Which of 11 films with (110) faces has an ionisation energy of 6.2 eV, within 0.1 eV? We calculate the ionisation energy one candidate at a time with HSE06 in VASP. Earlier calculations provide the band gap of each candidate, listed below.

| candidate | crystal structure | film | band gap (eV) |
|---|---|---|---|
| Bi2SeO6(110) | Ccce | 10.7 Å | 4.113 |
| CdZnS2(110) | I-42d | 7.9 Å | 3.054 |
| HC2N3(110) | Cmc2_1 | 3.9 Å | 4.025 |
| CuBSe2(110) | I-42d | 9.3 Å | 2.219 |
| GeSn4Te5(110) | I4 | 13.9 Å | 1.183 |
| HgZnTe2(110) | I-42d | 13.4 Å | 1.599 |
| AlWO4(110) | C2/m | 14.5 Å | 2.027 |
| MgZnTe2(110) | I-42d | 20.0 Å | 2.838 |
| Ba2Sn3O8(110) | C2/m | 17.1 Å | 3.596 |
| SnS2(110) | I-42d | 8.1 Å | 2.788 |
| Cd2SeS(110) | I-42d | 4.2 Å | 2.953 |

Among films with (110) faces, a larger band gap mostly goes with a higher ionisation energy, according to earlier results. The search uses this to pick candidates.

1. The search begins with SnS2(110). Its ionisation energy is 7.3 eV.
2. The last value lies above the target, so the next candidate needs a smaller band gap. We choose HgZnTe2(110) (1.599 eV), which gives 5.5 eV.
3. By linear estimate from the last two results, the target lies near a band gap of 2.061 eV. The closest remaining candidate, AlWO4(110) at 2.027 eV, gives 6.2 eV.

This crystal is the one the search looks for, so it ends here.